Aim: find among 9 crystals of space group P4/mmm that contain fluorine one whose elastic constant C13 is 8 GPa, within 1 GPa. Candidates are run one by one with PET-MAD-S 1.6+D3(BJ) in UPET.

From earlier work, the formation energy of each candidate is as follows.

| candidate | formation energy (eV/atom) |
|---|---|
| Rb2MgZnF6 | -3.2388 |
| K4SrSe2F2 | -1.9199 |
| Rb2CdCl2F2 | -2.3890 |
| Na4SrSe2F2 | -1.9860 |
| Rb5PF2 | -1.5541 |
| Rb4SrSe2F2 | -1.8103 |
| Al2InF9 | -3.3991 |
| Rb2CaZnF6 | -3.3157 |
| CsKF2 | -2.9018 |

Earlier results for crystals of space group P4/mmm that contain fluorine show that those with a higher formation energy mostly have a lower elastic constant C13, which guides the choice here. The first candidate is Na4SrSe2F2, and its elastic constant C13 comes out as 2 GPa. Since that is too low, Rb2CdCl2F2 is run next for its lower formation energy (-2.3890 eV/atom). It gives 3 GPa. As the result is below the target, the next candidate should have a lower formation energy. CsKF2, at -2.9018 eV/atom, comes out at 9 GPa. That matches the target of 8 GPa. Search closed after three runs.